This search asks which of 9 crystals that contain antimony has a longitudinal speed of sound of 4.4 km/s, within 0.1 km/s. We calculate the longitudinal speed of sound with MACE-MPA-0 in MACE, one candidate at a time. Earlier calculations supply these values of the mean nearest-neighbour distance for the candidates:

| candidate | structure | mean nearest-neighbour distance (Å) |
|---|---|---|
| Al2In2SbAs3 | Amm2 | 2.5669 |
| Y2Sc2AlInSb6 | P2/m | 2.9917 |
| Al2In2SbAs2P | Pmm2 | 2.5186 |
| AlGaInSb2As | C222 | 2.7742 |
| In4Sb3As | P-43m | 2.7714 |
| AlGaBiSb | R3m | 2.7128 |
| Sr4Pd8BiSbAs4P2 | I4mm | 2.7048 |
| GaIn2B2Sb5 | Imm2 | 2.4671 |
| Cd4B3SbO10 | Cm | 1.6590 |

In earlier results, crystals that contain antimony whose mean nearest-neighbour distance is larger mostly show a longitudinal speed of sound that is lower. The choice of candidates relies on this.

For Al2In2SbAs2P, the first candidate, the calculation yields 4.7 km/s. Since the value is too high, we move to a larger mean nearest-neighbour distance and calculate In4Sb3As (2.7714 Å), which yields 3.5 km/s. A straight line through the last two results puts the target at a mean nearest-neighbour distance of about 2.5818 Å. Among the remaining candidates, Al2In2SbAs3 comes nearest (2.5669 Å), and it gives 4.4 km/s. This crystal meets the target, and the search ends.